# On the choice of biaxial strain in the (001) plane that gives CuRh2Sn (Heusler) a desired Fermi velocity

The question here is at which biaxial strain in the (001) plane the Fermi velocity of CuRh2Sn (Heusler) reaches 5.235 ×10⁵ m/s, within 0.010 ×10⁵ m/s, and calculations with WC in FLEUR are used to answer it. The geometries on which these values rest were obtained earlier by relaxation with PBE. It should be kept in mind that the available settings are restricted to 0, +1.2, +2.4 and +3.6 %, and no calculation can be performed between or beyond them.

Starting at +2.4 %, one obtains 5.172 ×10⁵ m/s.

Being too low, this calls for a change of setting, but its direction cannot be told from one run. A second run at 0 % gives 5.039 ×10⁵ m/s.

The last two runs, joined by a straight line, suggest that the target is reached at about +3.5 %. We therefore take +3.6 %, the nearest setting, and obtain 5.241 ×10⁵ m/s.

This lies within the tolerance, and the search ends here.